Finding the biaxial strain in the (001) plane at which AlGa3AsP3 (Cm) reaches the wanted density

My goal was a density of 3.80 g/cm³ for AlGa3AsP3 (Cm), within 0.01 g/cm³, by adjusting the biaxial strain in the (001) plane. I did the calculations in CP2K at the PBE+D3 level. The settings available to me are 0, +1, +2 and +3 %, and nothing in between.

My first run, at 0 %, gave 3.95 g/cm³. The last result was too high, and since stretching a crystal usually lowers its density, +2 % was the sensible next setting. That run gave 3.85 g/cm³. The last two runs, joined by a straight line, point to about +3.0 %. I went with +3 %, the closest I could do, which gave 3.80 g/cm³. This meets the target of 3.80 g/cm³ within the tolerance, and I ended the search after three runs.